Among 10 crystals that contain silver, we want one whose elastic constant C12 comes to 114 GPa, within 2 GPa. The calculations use PET-OMAD-S in UPET 0.3.1, one candidate at a time.

Before we start, it helps to look at the formation energy of each candidate. These values come from earlier calculations:

\begin{tabular}{lr}
\hline
candidate & formation energy (eV/atom) \\
\hline
ScAgSeS (R3m) & -1.1362 \\
AgSbTe2 (R-3m) & -0.0815 \\
TaNbAg2 (P4/mmm) & 0.2759 \\
CuAgAuSn (P3m1) & 0.0637 \\
LuAg2 (I4/mmm) & -0.3198 \\
InAg3Au3Sn (P-6m2) & -0.0811 \\
La2AgPtGe2 (P-6m2) & -0.9166 \\
Ag2PbAsP (P4mm) & 0.2419 \\
Cu3Ag3Sn2 (P4mm) & 0.0682 \\
InAg2Au (P-3m1) & 0.0171 \\
\hline
\end{tabular}

To choose well, we use what earlier results show for crystals that contain silver, namely that a higher formation energy mostly comes with a higher elastic constant C12. The first candidate is LuAg2, which gives 85 GPa. That is too low, so next we try a crystal with a higher formation energy: Ag2PbAsP, whose formation energy is 0.2419 eV/atom. It gives 50 GPa. This time the rule of thumb did not work: the result for Ag2PbAsP moved away from the target. Other things besides the formation energy matter, and the search goes on. We are below the target, which points to a higher formation energy. The next candidate is TaNbAg2, with a formation energy of 0.2759 eV/atom, and it gives 115 GPa. This crystal meets the target of 114 GPa, so no more candidates need to be checked. In total the search took three runs.